Target: a uniaxial stress of -0.283 GPa, within 0.070 GPa, for InSb (zinc blende). Setting varied: strain along [111] under uniaxial stress. Method: r2SCAN in the unnamed plane-wave code. No setting other than -1, -0.5, +0.5 and +1 % can be run.

A first calculation at -1 % returns -0.680 GPa.

The value so far is too low. Since more stretching needs more tensile stress, the next run uses -0.5 %, which gives -0.326 GPa. The value falls within the tolerance, and no further runs are needed.